Which of the crystals of space group P6_3mc that contain phosphorus reaches a given minimum direct gap

Using r2SCAN in VASP, we work through 8 crystals of space group P6_3mc that contain phosphorus, one at a time, in search of a minimum direct gap of 2.04 eV within 0.10 eV. The following table shows the volume per atom of each candidate, taken from earlier calculations.

| candidate | volume per atom (Å³) |
|---|---|
| KSnP | 29.583 |
| Ba3BPO7 | 16.167 |
| Ba3AlPO7 | 17.636 |
| NaSnP | 25.550 |
| Ba3GaPO7 | 17.951 |
| NaMgP | 24.761 |
| Ga2InP3 | 22.034 |
| AlGa2P3 | 20.334 |

For crystals of space group P6_3mc that contain phosphorus, earlier results link a larger volume per atom to a mostly smaller minimum direct gap, and the search relies on this link.

The first candidate is NaSnP, and its minimum direct gap comes out as 1.56 eV.

To bring the result up, we take a crystal with a smaller volume per atom, namely NaMgP at 24.761 Å³. Its result is 1.32 eV.

Contrary to the rule of thumb, NaMgP takes the result further from the target, which shows that the volume per atom is not all that counts. Since the result is too low, the next candidate has a smaller volume per atom. We choose Ga2InP3 (22.034 Å³) and obtain 1.29 eV.

For Ga2InP3, the result departs from the target despite the rule of thumb. The volume per atom alone does not determine the outcome. We continue with AlGa2P3, whose volume per atom is smaller at 20.334 Å³, because the last result is too low. This yields 2.01 eV.

With this value within the tolerance, the search has found its crystal after four runs.